At which biaxial strain in the (010) plane does the strain normal to the plane of Ta3Mn3Sb2 (Pmm2) come to 1.684 %, within 0.100 %? This is determined with PET-OMat-S in UPET 0.3.1. No settings other than -2.4, -1.2, +1.2 and +2.4 % were considered in the runs.

The first calculation, at +2.4 %, results in −0.987 %. It is known that a crystal that is stretched in a plane usually gets thinner across it. As the current value is too low, −1.2 % is run next and gives 0.768 %.

A straight line through the last two runs reaches the target at about −3.1 %. The nearest available setting, −2.4 %, gives 1.735 %. The target is thus met within the tolerance after three runs.

Each run described above is listed in the table, in order of execution.

\begin{tabular}{lr}
\hline
strain (\%) & normal strain (\%) \\
\hline
2.4 & -0.987 \\
-1.2 & 0.768 \\
-2.4 & 1.735 \\
\hline
\end{tabular}